La2AlFeO6 (P4/mmm): finding the pressure that gives the wanted volume per atom

The task: find the pressure at which La2AlFeO6 (P4/mmm) has a volume per atom of 11.076 Å³, within 0.060 Å³. We use PBE in VASP for each run. The calculations can be done at 0, 5, 10 and 20 GPa. No other settings are available.

At 0 GPa, the first run gives 11.241 Å³. With the value too high, we look to what we know: pressure lowers the volume per atom. This points to 10 GPa, which gives 10.719 Å³.

From the last two runs, a linear estimate puts the target at about 3.2 GPa. We take 5 GPa, the closest available. It gives 10.966 Å³. Here the search ends without a match. Between the neighbouring settings 0 GPa and 5 GPa, the results bracket 11.076 Å³. Neither is close enough. The closer one is 5 GPa, at 10.966 Å³. A straight-line estimate puts the target at roughly 3.0 GPa.